The thickness of a film with (11-20) faces at which AuPt (WC type) reaches a chosen mean nearest-neighbour distance

At which thickness of a film with (11-20) faces does AuPt (WC type) have a mean nearest-neighbour distance of 2.6550 Å, within 0.0030 Å? To find out, we run PBEsol calculations in the unnamed code at several settings. Here the available settings are 5.6, 7, 8.3 and 9.7 Å, and results exist for no others.

A first calculation at 8.3 Å yields 2.6616 Å. That lies above the target. To learn which way to move, we add a run at 5.6 Å, which gives 2.6093 Å.

The results at 5.6 Å and 8.3 Å lie on either side of the target. A run at 7 Å, between these settings, gives 2.6542 Å. With this result inside the tolerance, the search is finished.